Among 10 crystals that contain bismuth, we seek one whose effective hole mass is 0.360 mₑ within 0.040 mₑ, calculating candidates one by one with r2SCAN in VASP.

The following table collects the minimum direct gap of each candidate from earlier calculations.

| candidate | structure | minimum direct gap (eV) |
|---|---|---|
| GaAg2BiS4 | I-42m | 1.20 |
| La3BiCl4O4 | I4mm | 4.63 |
| YAl2BiO6 | P-3m1 | 2.87 |
| YBiO3 | P-3m1 | 2.75 |
| La2AlBiO6 | P-6m2 | 3.09 |
| Bi2O3 | R-3c | 3.04 |
| K3BiCl6 | Fm-3m | 4.49 |
| Ba2BiSbO6 | Fm-3m | 3.35 |
| BiVO4 | I4_1/amd | 2.85 |
| HfCoBi | half-Heusler | 1.65 |

The choice is guided by earlier results for crystals that contain bismuth: in these, a larger minimum direct gap mostly comes with a larger effective hole mass.

The search opens with Ba2BiSbO6, at 0.645 mₑ. A value that is too high calls for a smaller minimum direct gap, so YBiO3, whose minimum direct gap is 2.75 eV, is calculated next, giving 0.978 mₑ. The result for YBiO3 moved away from the target, against the rule of thumb, so the minimum direct gap is not all that matters. The search continues. A value that is too high calls for a smaller minimum direct gap, so HfCoBi, whose minimum direct gap is 1.65 eV, is calculated next, giving 0.363 mₑ. This is the crystal sought, and the search ends.